For LuZn3As2P (P-6m2), the strain along [0001] under uniaxial stress was sought at which the density equalled 5.520 g/cm³ to within 0.004 g/cm³. The density was calculated with LDA using VASP 6.6.1. Runs were possible only at the following settings: -1, -0.5, 0, +0.5 and +1 %.

The initial setting was +1 %, for which 5.454 g/cm³ was obtained. The current value was too low, and because stretching a crystal usually lowers its density, the search turned to the side this implied. At 0 % the result was 5.498 g/cm³. A linear estimate put the target at approximately -0.50 %. The closest setting that could be used was -0.5 %, where the result was 5.519 g/cm³. As this was within the tolerance, the search stopped at that point.